This section searches 10 crystals of space group P-4m2 that contain tin for one whose lattice parameter a is 4.14 Å, within 0.06 Å. Each candidate is calculated in turn with WC in SIESTA. The following table lists the candidates and their mean atomic masses, which are already known.

| candidate | mean atomic mass (u) |
|---|---|
| Si2GeSn | 61.88 |
| LiHgSnSb2 | 113.95 |
| Si3Sn | 50.74 |
| Ni3Ag3Sn2 | 92.14 |
| LiInSnSb2 | 96.80 |
| LiTlSnSb2 | 114.71 |
| LiAgSnSb2 | 95.41 |
| SiSnC2 | 42.70 |
| GeSnC2 | 53.84 |
| SiGeSn2C4 | 48.27 |

Earlier results for crystals of space group P-4m2 that contain tin show that those with a higher mean atomic mass mostly have a larger lattice parameter a. This guides the choice of the next candidate.

1. SiGeSn2C4 is calculated first. Its lattice parameter a is 3.37 Å.
2. This is below the target, and LiAgSnSb2 is chosen next for its higher mean atomic mass of 95.41 u. It yields 4.75 Å.
3. The result lies above the target. The next candidate therefore has a lower mean atomic mass: Si2GeSn, at 61.88 u, which gives 4.11 Å.

The crystal therefore meets the condition, and no further candidates need to be checked.